Crystals of space group P1: identification of a crystal with a specified band gap

Target: a band gap of 4.04 eV within 0.20 eV, among 10 crystals of space group P1. Each candidate was calculated individually with r2SCAN using the unnamed plane-wave code.

The candidates and their known values of mean atomic mass are given in the table below.

| candidate | mean atomic mass (u) |
|---|---|
| Ti3SiO8 | 24.97 |
| Al2InN3 | 35.13 |
| PbS | 119.63 |
| H3F2 | 8.20 |
| SrTiO3 | 36.70 |
| HgTe | 164.09 |
| LaTiO2N | 46.56 |
| Ag5Sn2Sb3 | 114.20 |
| ScAl3N4 | 22.74 |
| HfSi7O16 | 26.29 |

Among crystals of space group P1, a higher mean atomic mass has mostly gone with a smaller band gap in earlier results, and the selection was made accordingly.

Starting with Ti3SiO8, the band gap comes out as 2.79 eV. Too low. Moving to a lower mean atomic mass, the next candidate is H3F2 (8.20 u), which yields 9.41 eV. Connecting the last two results by a straight line gives a mean atomic mass of about 21.80 u for the target. The next candidate, ScAl3N4 (22.74 u), gives 3.96 eV. The result matches the target of 4.04 eV within the tolerance, so this is the crystal sought.